**Locating the pressure at which H5C5N3O (P-1) attains a required minimum direct gap**

Using VASP 6.6.1 with revPBE0, we determined which pressure brings the minimum direct gap of H5C5N3O (P-1) to 4.20 eV, allowing a deviation of 0.02 eV. All calculations used structures that had been relaxed beforehand with r2SCAN+D3(BJ). Runs are available at 0, 2, 4, 6 and 8 GPa and at no other settings.

Starting at 0 GPa, we obtain 4.69 eV.
Since the first run was made at an extreme setting and the value obtained was too high, the remaining settings all lie on one side. Of these, 4 GPa is the next, and it gives 4.38 eV.
A linear estimate based on the last two points places the target near 6.3 GPa. We therefore ran at 6 GPa, the closest setting available, and obtained 4.28 eV.
The last two values, joined by a straight line, point to about 7.6 GPa. Since 8 GPa is the closest available setting, it was used next and gives 4.20 eV.
As this falls within the tolerance, the search stops, having taken four runs in total.

The runs discussed in this section are tabulated below in order of execution.

| pressure (GPa) | minimum direct gap (eV) |
|---|---|
| 0 | 4.69 |
| 4 | 4.38 |
| 6 | 4.28 |
| 8 | 4.20 |